Search among crystals that contain germanium for a crystal with the wanted formation energy

Which of these 9 crystals that contain germanium comes to a formation energy of -0.45 eV/atom within 0.04 eV/atom? Candidates are taken one at a time, with PBE calculations in VASP 6.6.1. Earlier calculations give the following values of volume per atom for the candidates.

\begin{tabular}{lr}
\hline
candidate & volume per atom (Å³) \\
\hline
CoCuGe2O6 (R3) & 10.19 \\
Ir6Si2Ge (P-62m) & 14.55 \\
Y9V8Fe2Ge10 (Immm) & 18.76 \\
SiGe7Pb4 (P3m1) & 29.59 \\
GeO2 (rutile) & 9.75 \\
NiRuSiGe (P2\_1/m) & 13.77 \\
NiPdPt2Ge4 (Pm) & 16.07 \\
BaHfInGe2 (Cmmm) & 25.65 \\
Ga2Ge2Te5 (Cm) & 28.86 \\
\hline
\end{tabular}

For crystals that contain germanium, earlier data show a higher formation energy mostly accompanying a larger volume per atom. That trend informs which candidate comes next.

A first run on CoCuGe2O6 returns a formation energy of -1.18 eV/atom. As the result is below the target, the next candidate should have a larger volume per atom. NiPdPt2Ge4, at 16.07 Å³, comes out at -0.43 eV/atom. This crystal is the one sought, and the search ends.